This search runs through 9 crystals of space group P-43m, one vdW-DF-cx calculation in SIESTA 5.4.2 at a time, until a band gap of 0.55 eV, within 0.10 eV, turns up.

From earlier calculations, the formation energy of each candidate is known. The values are as follows.

| candidate | formation energy (eV/atom) |
|---|---|
| Zn4TeSe3 | −0.5258 |
| Zn4Te3Se | −0.3677 |
| LiAlF4 | −3.2950 |
| Cd4Te3Se | −0.3028 |
| InB3N4 | −0.5602 |
| InB3Sb4 | 0.5140 |
| Cd4TeSe3 | −0.4322 |
| CuAg3Br4 | −0.4106 |
| Cu3AgBr4 | −0.3738 |

Earlier results for crystals of space group P-43m show that those with a higher formation energy mostly have a smaller band gap. This trend guides the choice of candidates. The search starts with LiAlF4. Its band gap is 6.97 eV. To bring the value down, we try Cd4Te3Se, with a formation energy of −0.3028 eV/atom, which is higher. It returns 0.64 eV. This crystal fits the target, and the search finishes after two runs.